We look for the biaxial strain in the (11-20) plane that gives GaInN2 (P3m1) a mean nearest-neighbour distance of 1.996 Å, within 0.002 Å. Each run is a PET-OMAD-S calculation in UPET 0.3.1. You can run the calculation at -3, -1.5, 0, +1.5 and +3 %, but at no other setting.

At 0 %, the first run gives 2.018 Å. With −1.5 % we get 2.004 Å. We chose this setting because the last value was too high and stretching a crystal usually moves its atoms apart.

From the last two runs, a straight line points to about −2.4 %. We use −3 %, the nearest available setting. The result is 1.992 Å. We stop here. The target of 1.996 Å lies between the values from −3 % and −1.5 %, and no setting lies between them. Both values are outside the tolerance. −3 % comes closest with 1.992 Å. Interpolation gives an estimate of about −2.5 %.